The density of NiTe (NiAs type) as the biaxial strain in the (0001) plane is varied

We want to know the biaxial strain in the (0001) plane for which the density of NiTe (NiAs type) comes to 8.52 g/cm³ within 0.01 g/cm³. Calculations with r2SCAN, carried out in the unnamed plane-wave code, will tell us. Only -0.5, 0, +0.5 and +1 % are available as settings for the runs, and any answer must be chosen from among them.

A first run at +0.5 % gives a value of 8.43 g/cm³. Our current result is too low, and we know that stretching a crystal usually lowers its density. This tells us which side of the range to search, and the next run, with 0 %, gives 8.47 g/cm³.

A straight line through the last two runs reaches the target at about -0.62 %. The nearest available setting is -0.5 %, and it gives 8.52 g/cm³. The result is within the accepted tolerance, so we can stop.